# Which of the crystals of space group R-3m that contain nitrogen meets a target elastic constant C11?

From a pool of 9 crystals of space group R-3m that contain nitrogen, one candidate at a time is calculated with PET-OMat-S in UPET, with the goal of finding an elastic constant C11 of 444.57 GPa to within 10.00 GPa. The table below gives the mean nearest-neighbour distance of each candidate, taken from previous calculations.

| candidate | mean nearest-neighbour distance (Å) |
|---|---|
| Al2TeN | 2.399 |
| Zr2Hf2TiN5 | 2.240 |
| Ga2TeN | 2.484 |
| In2TeN | 2.644 |
| Al5P2N3 | 2.184 |
| Y6ScInN8 | 2.406 |
| ScAlN2 | 2.126 |
| V5C2N3 | 2.059 |
| Sc3In2N5 | 2.287 |

Among crystals of space group R-3m that contain nitrogen, previous calculations show that a larger mean nearest-neighbour distance generally accompanies a lower elastic constant C11. The selection is informed by this correlation.

We begin with Ga2TeN, for which the elastic constant C11 is 91.90 GPa.

The result is below the target, so ScAlN2, with a smaller mean nearest-neighbour distance of 2.126 Å, is calculated next and gives 437.90 GPa.

As this matches the target within the tolerance, the crystal sought has been found and the search terminates.